**Screening crystals of space group Fd-3m for a chosen volume per atom**

Out of 12 crystals of space group Fd-3m, we want the one with a volume per atom of 10.85 Å³, within 0.70 Å³. Candidates are calculated in turn with r2SCAN, using VASP 6.6.1. Here is the mean atomic mass of every candidate, which we know beforehand.

| candidate | mean atomic mass (u) |
|---|---|
| SnS2 | 61 |
| La2Zr2O7 | 52 |
| AgPO3 | 37 |
| GeSnTe2 | 112 |
| ZnCd | 89 |
| Nb2CN | 53 |
| ZrS2 | 52 |
| AlAg | 67 |
| TiNbC2 | 41 |
| Ge2Bi2O7 | 61 |
| HfO2 | 70 |
| HfS2 | 81 |

Among crystals of space group Fd-3m, a higher mean atomic mass has mostly gone with a larger volume per atom in earlier results. That guides which candidate we try.

We start with ZnCd: 18.56 Å³.

Too high. We move to a lower mean atomic mass and take AlAg, with 67 u, which gives 16.92 Å³.

Above the target, so a lower mean atomic mass is next: ZrS2 with 52 u. Result: 23.83 Å³.

ZrS2 broke the pattern and moved away from the target. Mean atomic mass is only a guide, and we continue the search. Since that is too high, we choose AgPO3, with a lower mean atomic mass of 37 u, and obtain 9.65 Å³.

A straight line through the last two results puts the target at a mean atomic mass of about 38 u. The nearest remaining candidate is TiNbC2, at 41 u, and it gives 10.72 Å³.

That matches the target 10.85 Å³ within the tolerance, so this is the crystal we wanted.